This search varies the thickness of a hydrogen-capped film with (100) faces for SiSn (Pmma) until its band gap comes within 0.06 eV of 0.52 eV. Each run uses LDA in GPAW. Runs are possible only at 4.1, 8.3, 12.4 and 16.6 Å.

At 12.4 Å, the first result is 0.72 eV. That is too high. One run does not show which way to go, so a second run follows at 4.1 Å. It gives 1.73 eV. The value moved away from the target. We turn around and try 16.6 Å, which gives 0.54 eV. The value falls within the tolerance. No further run is needed.